We want to find the pressure at which HfPbSO2 (Pmm2) attains a volume per atom of 15.564 Å³, to within 0.070 Å³. This is done with a series of calculations using PBEsol in VASP. For this question we are restricted to runs at 0, 4, 8, 12 and 16 GPa.

At 0 GPa, the initial run gives a value of 17.043 Å³. The result up to this point is too high. It is known that pressure lowers the volume per atom, so the setting has to be shifted accordingly, and with 8 GPa the calculation gives 16.107 Å³. From the last two points, a straight line hits the target at about 12.6 GPa. Running at 12 GPa, as close as the settings allow, yields 15.731 Å³. The last step went the right way but not far enough, so the next run is at 16 GPa, further on. It gives 15.373 Å³. Although the target of 15.564 Å³ lies between the results for 12 GPa and 16 GPa, which are neighbours among the available settings, neither result is within the tolerance, so no setting meets the requirement. The nearest is 12 GPa, giving 15.731 Å³. Interpolating linearly between the two suggests that the target would be reached at roughly 13.9 GPa.